# Biaxial strain in the (10-10) plane as a control on the minimum direct gap of SiO2 (P6_222)

My aim in this section is to find the biaxial strain in the (10-10) plane at which SiO2 (P6_222) attains a minimum direct gap of 6.543 eV, to within 0.010 eV. The calculations were done with r2SCAN, using GPAW 26.7.0. Calculations are available only at the following settings: -2, -1, 0, +1 and +2 %.

At +1 %, the starting point, the result is 6.473 eV. That is too low, but from one point alone I cannot tell which direction raises it. I therefore tried -1 % and obtained 6.602 eV. On a linear estimate from the last two runs, the target lies at about -0.1 %. The next run was therefore at 0 %, which is as close as the settings allow, and it gives 6.548 eV. The result falls within the tolerance, and three runs were enough to reach it.